Finding the biaxial strain in the (001) plane that gives CdGe2SnO7 (C2) a chosen minimum direct gap

For CdGe2SnO7 (C2), the minimum direct gap should reach 3.93 eV, within 0.01 eV. The biaxial strain in the (001) plane needed is found with HSE06@PBE in GPAW. Relaxation of the structures was done separately, with r2SCAN. Calculations are available only at -2.4, -1.6, -0.8 and 0 %.

The search starts at 0 %, which gives 3.84 eV. Too low at the end of the range: the first run leaves only one side to search. Running −0.8 % next gives 3.89 eV. By a straight line through the last two points the target lies at about −1.44 %. The run at −1.6 %, nearest to it, gives 3.93 eV. The result is within the tolerance, and no further run is needed.